**Finding the uniaxial strain along z that gives BaZrO3 (cubic perovskite) the right minimum direct gap**

This search looks for the uniaxial strain along z that brings the minimum direct gap of BaZrO3 (cubic perovskite) to 3.31 eV, to within 0.01 eV, using PBE in the unnamed code. Runs are available at 0, +0.6, +1.2, +1.8, +2.4 and +3 % and at no other settings.

Starting at 0 %, the calculation returns 3.40 eV. The search began at the edge of the range, where the result turned out too high. That narrowed the options to settings on one side only, and the following run, with +0.6 %, gives 3.39 eV. The direction was right and the distance too short. Going on to +1.2 % gives 3.37 eV. A linear estimate from the last two runs points to roughly +3.00 %, so the next run uses the nearest available setting, +3 %, and yields 3.31 eV. This result is close enough to the target of 3.31 eV, and the search stops.